Among 17 crystals that contain rhenium, we look for one whose mean nearest-neighbour distance comes to 2.6188 Å within 0.0400 Å, calculating the mean nearest-neighbour distance with PBE in CP2K for one candidate after another.

The mean atomic mass is already known for every candidate and is listed in the table below.

```
candidate           mean atomic mass (u)
K2ReCl6 (Fm-3m)                       53
TaRe2 (I4/mmm)                       184
ReW (CsCl type)                      185
Mg3ReH7 (P6_3/mmc)                    24
Re3S3N2 (P-62m)                       85
Re2SbS2 (P2_1/m)                     112
YRu2ReSi2 (Cmmm)                      89
VRe3 (Cmmm)                          152
RuRe (R-3m)                          144
InRe6GeC2 (P4/mmm)                   133
ReGe2 (C2/m)                         110
NbRe (Cmmm)                          140
YTaZnRe (F-43m)                      130
YRe2SiC (Cmcm)                       100
BaReO3 (P6_3/mmc)                     74
ScTaZnRe (F-43m)                     119
ReMoO6 (P42_12)                       47
```

Previous calculations on crystals that contain rhenium indicate that the mean nearest-neighbour distance is mostly larger where the mean atomic mass is higher. This relation, limited to crystals that contain rhenium, is used to choose the next candidate.

We begin with BaReO3, for which the calculation gives 2.1985 Å.

This is too low, so a crystal with a higher mean atomic mass comes next: InRe6GeC2, whose mean atomic mass is 133 u. It gives 2.2192 Å.

As the last result is too low, we move to ReW, whose mean atomic mass is higher at 185 u, and obtain 2.7184 Å.

A linear estimate through the last two points gives a mean atomic mass of about 175 u for the target. The remaining candidate closest to this is TaRe2, with 184 u, and the calculation gives 2.7362 Å.

The result for TaRe2 has moved away from the target, against the rule of thumb, so the mean atomic mass cannot be all that counts. The search nevertheless goes on. To bring the result down, a crystal with a lower mean atomic mass is chosen, namely VRe3 at 152 u, and it yields 2.6138 Å.

That agrees with 2.6188 Å within the tolerance, so this crystal is the one we were looking for.